The task is to pick, from 10 crystals that contain gallium, one with a band gap of 1.81 eV, allowing 0.10 eV either way. The band gap of each candidate is calculated with PBE0@PBE in GPAW, one at a time. Before these calculations, the structures had been relaxed with another method, PBE. Here are the candidates with their mean atomic mass, which is known in advance.

```
candidate	mean atomic mass (u)
GaAlN2 (P-4m2)	31
AlGa3O6 (Cm)	33
Al4GaSbP4 (Cm)	42
Al2GaInSb4 (P-4m2)	91
Ga3BAs4 (P-43m)	65
YGaO3 (P6_3/mmc)	41
AlGa4P5 (Imm2)	46
Zn2Ga2CdGeO8 (Cm)	42
InGaZnO4 (R3m)	45
ZnGa2Cd2GeO8 (Cm)	45
```

A useful guide here comes from earlier results for crystals that contain gallium. In these, a higher mean atomic mass is mostly found together with a smaller band gap, and we chose candidates accordingly. First we calculate InGaZnO4, which gives 3.67 eV. The result is above the target. Following the rule of thumb, we turn to a higher mean atomic mass and try Al2GaInSb4 (91 u), which gives 1.61 eV. That lies below the target, so we move to Ga3BAs4, which has a lower mean atomic mass of 65 u. The calculation gives 1.81 eV. This is the crystal we were looking for, so the search ends here after three runs.